### Search of films with (001) faces by electron affinity

Task: among 14 films with (001) faces, find one with an electron affinity of 3.360 eV, within 0.200 eV. Each candidate is calculated in turn with PBEsol in GPAW 26.7.0. Each candidate has a known band gap from earlier calculations. See the table.

```
candidate       crystal structure                     film  band gap (eV)
In2O3(001)                   C2/m                   19.8 Å          0.769
ZrO2(001)                    Pnma                   12.9 Å          3.309
LiBr(001)               rock salt                   13.8 Å          4.901
CsI3(001)                    Pnma                   10.1 Å          1.882
Na3Ag2Cl5(001)                  –  14 Å, Ag at the surface          1.613
SrH2(001)                       –   14 Å, H at the surface          2.881
AgCl(001)                       –  11 Å, Ag at the surface          0.920
Ge(001)                   diamond          4.3 Å, H-capped          2.091
Sr3Zn2S5(001)                   –  15 Å, Zn at the surface          0.283
Na2AgCl3(001)                   –   8 Å, Na at the surface          1.902
KVSe2(001)                   C2/c                    5.2 Å          0.229
KNa2I3(001)                     –  10 Å, Na at the surface          3.475
LiCl(001)               rock salt                   15.4 Å          5.922
AlN(001)                rock salt                    4.0 Å          3.008
```

Earlier results for films with (001) faces show that a larger band gap mostly goes with a smaller electron affinity. We use this to choose.

Start with AlN(001). The result is 2.014 eV. That is too low. So a crystal with a smaller band gap is next: Na3Ag2Cl5(001), with 1.613 eV. It gives 4.207 eV. Linear estimate for the band gap: about 2.152 eV. Nearest remaining candidate: Ge(001), with 2.091 eV. Result: 3.285 eV. This is the crystal we were looking for.